For InAg6Sn (P4/mmm), the share of Ag replaced by Au is sought that gives a density of 12.902 g/cm³ to within 0.300 g/cm³. Each setting is evaluated with LDA in SIESTA. Runs can be carried out at 0, 16.7, 41.7, 91.7 and 100 %, and at no other settings.

For the first run, at 91.7 %, the value obtained is 15.934 g/cm³. The value is too high. Since one run alone does not indicate the direction, a second calculation follows at 41.7 %, yielding 12.981 g/cm³. With this value inside the tolerance, no further runs are needed.